At which pressure does the shortest interatomic distance of TaS2 (CdI2 type) come to 2.449 Å, within 0.004 Å? Calculations with r2SCAN+rVV10 in the unnamed code are used to answer this. Runs are possible at -1, 0, 1.8, 4.5, 9, 18, 30, 50 and 60 GPa only, so the answer has to be one of these settings.

Starting at 0 GPa, the calculation gives 2.467 Å. So far the result is too high, and because pressure usually brings the atoms closer together, the search moves to 18 GPa. There the calculation gives 2.412 Å. According to a straight line through the two latest runs, the target should be met near 5.9 GPa. The nearest setting, 4.5 GPa, gives 2.450 Å. That result lies close enough to 2.449 Å, so no further run is needed.

Below, the runs are collected in the order in which they were performed.

| pressure (GPa) | shortest distance (Å) |
|---|---|
| 0 | 2.467 |
| 18 | 2.412 |
| 4.5 | 2.450 |